### Which of the crystals of space group Pmm2 that contain selenium has the wanted lattice parameter a?

Among 12 crystals of space group Pmm2 that contain selenium, we want one whose lattice parameter a is 4.2647 Å, within 0.0200 Å. The lattice parameter a comes from PET-MAD-S 1.6 calculations in UPET, one crystal at a time.

Below is the mean atomic mass of each candidate. These values are already known.

\begin{tabular}{lr}
\hline
candidate & mean atomic mass (u) \\
\hline
GaCuSeS & 61.1 \\
Zn4TeSe3 & 78.3 \\
MgCdHg2Se4 & 106.7 \\
Mg3CdTeSeS2 & 57.0 \\
AlCuSeS & 50.4 \\
TlCuSeS & 94.7 \\
SnPbSe2 & 121.0 \\
ScCuSeS & 54.9 \\
Zn2Cd2TeSe3 & 90.0 \\
InCuSeS & 72.3 \\
ZnCdTeSe & 96.1 \\
Cd2Hg2SeS3 & 100.1 \\
\hline
\end{tabular}

For crystals of space group Pmm2 that contain selenium, earlier results show that a higher mean atomic mass mostly goes with a larger lattice parameter a. We use this to pick the next candidate.

First we calculate TlCuSeS. Its lattice parameter a is 4.0724 Å. The result is too low, so we go to a higher mean atomic mass. The next candidate is SnPbSe2 (mean atomic mass 121.0 u). We get 4.2884 Å. Too high. We move to a lower mean atomic mass and choose MgCdHg2Se4, whose mean atomic mass is 106.7 u. The result is 4.3432 Å. MgCdHg2Se4 gives a result further from the target. This contradicts the rule of thumb. Other things besides the mean atomic mass matter. We keep searching. Since the value exceeds the target, the next candidate should have a lower mean atomic mass. This is ZnCdTeSe, at 96.1 u, which yields 4.2698 Å. This value is close enough to 4.2647 Å. We have found our crystal.